Which of these 11 crystals that contain magnesium reaches a minimum direct gap of 3.8 eV, within 0.2 eV? We find out by running PBE in CP2K 2026.2 on one candidate after another. Before these calculations, the crystal structures were relaxed with a different method, PBEsol. For each candidate we already know the mean atomic mass, shown in the table below.

\begin{tabular}{lrr}
\hline
candidate & structure & mean atomic mass (u) \\
\hline
Mg4GaCuO6 & P2/m & 27.2 \\
Mg8SeS7 & P3m1 & 31.1 \\
MgZn7S8 & Pm & 46.2 \\
MgSiN2 & Pna2\_1 & 20.1 \\
MgZn5S6 & P3m1 & 45.3 \\
MgZn7Se8 & Pm & 69.6 \\
MgCd3O4 & P3m1 & 53.2 \\
Mg2SiO4 & Imma & 20.1 \\
MgZn7O8 & Pm & 38.1 \\
MgZn7Te8 & Pm & 93.9 \\
Mg2Sc2AlGaO8 & Pm & 25.9 \\
\hline
\end{tabular}

The choice is guided by earlier results for crystals that contain magnesium, in which those with a higher mean atomic mass mostly have a smaller minimum direct gap.

1. The first candidate is MgZn7O8, and its minimum direct gap comes out as 1.0 eV.
2. Too low, so we move to a lower mean atomic mass and try MgSiN2 (20.1 u), which gives 4.6 eV.
3. A linear estimate from the last two results points to a mean atomic mass of roughly 24.1 u. The closest remaining candidate is Mg2Sc2AlGaO8, at 25.9 u, which gives 3.8 eV.

That is within the tolerance, so the search is over.